Matching a target Debye temperature within crystals of space group I4/m

This section searches 14 crystals of space group I4/m for a Debye temperature of 443.3 K, with a tolerance of 30.0 K. The Debye temperature is calculated for each candidate in turn, with MACE-MPA-0 in MACE. Earlier calculations provide the mean nearest-neighbour distance for all candidates, shown in the table.

```
candidate  mean nearest-neighbour distance (Å)
NbNi4                                     2.52
Sr2TiMoS6                                 2.54
Sr5TeSe4                                  3.13
Au4TeSe5                                  2.75
Ti5CN4                                    2.11
Ag4TeSe5                                  2.75
Pd4Mo                                     2.75
Sr2TiRuS6                                 2.53
Sc4GaN5                                   2.21
ZrHf4N5                                   2.24
Ca4ZnO5                                   2.31
Sc4InN5                                   2.21
Sc4AlN5                                   2.17
Na4PtO4                                   2.12
```

In earlier results for crystals of space group I4/m, mean nearest-neighbour distance and Debye temperature have mostly moved in opposite directions, a larger mean nearest-neighbour distance going with a lower Debye temperature. This helps decide which candidate to try.

The first candidate is Au4TeSe5, with a Debye temperature of 187.3 K. That is too low, so a crystal with a smaller mean nearest-neighbour distance comes next: NbNi4, whose mean nearest-neighbour distance is 2.52 Å. It gives 445.2 K. That matches the target of 443.3 K, and the search stops with this crystal.